Here we want to know what biaxial strain in the (001) plane brings the strain normal to the plane of Mg5ZnO6 (C2/m) to 1.80 %, within a tolerance of 0.20 %. Each step is a calculation with PET-OMAD-S using UPET. For this question, the allowed settings are -2.4, -1.2, +1.2 and +2.4 %. A run at any other setting is not possible.

Starting at +2.4 %, the result is -1.56 %. So far the value is too low. Since a crystal that is stretched in a plane usually gets thinner across it, the next setting should lie on the side this points to, so we try +1.2 %. It gives -0.83 %. From the last two runs, a linear estimate puts the target at roughly -3.1 %. We take -2.4 %, the nearest available setting, and obtain 1.85 %. This result is close enough to the target of 1.80 %, and the search stops here after three runs.